Our aim was to locate the strain along [001] under uniaxial stress at which GeS (Pnma) has a minimum direct gap of 1.33 eV, allowing a deviation of 0.01 eV, and we did this through a series of r2SCAN calculations in the unnamed code. The geometries entering these calculations come from an earlier relaxation with r2SCAN+rVV10. The set of settings we were able to run comprises -1.6, -0.8, 0, +0.8 and +1.6 % and nothing else.

We began at 0 % and obtained 1.31 eV. The result lay too low. To learn which way to move, we ran a second calculation at +0.8 %, giving 1.33 eV. This brought the search to an end after two runs: the setting +0.8 % gives 1.33 eV, as close to 1.33 eV as required.